Searching over the pressure for a wanted volume per atom of PbZrO3 (cubic perovskite)

The volume per atom of PbZrO3 (cubic perovskite) depends on the pressure. We look for the pressure that gives 14.3 Å³, within 0.1 Å³. For this we run PBE calculations in VASP. Settings in between cannot be run. The allowed settings are 0, 4, 8 and 12 GPa.

We begin with 0 GPa. This gives 14.7 Å³.

The last result was too high. The next step follows from the fact that pressure lowers the volume per atom. We therefore try 4 GPa. The run gives 14.3 Å³. The tolerance is met. The search took two runs in total.